### A crystal with a chosen volume per atom from among crystals that contain palladium

We seek, among 8 crystals that contain palladium, a crystal with a volume per atom of 11.8 Å³ to within 0.3 Å³. Each candidate is calculated in turn with PBEsol+D3(BJ), using GPAW.

For guidance we have the mean atomic mass of each candidate, which is known in advance and given in the following table.

```
candidate	structure	mean atomic mass (u)
PdTe2	CdI2 type	120.5
PdTe	NiAs type	117.0
Cu3Pd	Cu3Au type	74.3
TiPd	CsCl type	77.1
InPd	CsCl type	110.6
CoPd3	Cu3Au type	94.5
CuPd	Cmmm	85.0
Au3Pd	Cu3Au type	174.3
```

Previous calculations on crystals that contain palladium indicate that the volume per atom is mostly larger where the mean atomic mass is higher. This relation, limited to crystals that contain palladium, is used to choose the next candidate.

For the first candidate, Au3Pd, the volume per atom is found to be 16.1 Å³.

As the last result is too high, we move to PdTe2, whose mean atomic mass is lower at 120.5 u, and obtain 22.7 Å³.

The result for PdTe2 departs from the target, against the rule of thumb, which makes clear that the mean atomic mass is not all that counts. The search proceeds nonetheless. Being too high, this points towards a lower mean atomic mass. The candidate Cu3Pd, with a mean atomic mass of 74.3 u, gives 11.8 Å³.

This meets the target 11.8 Å³ within the tolerance, and the search among the crystals concludes after three runs.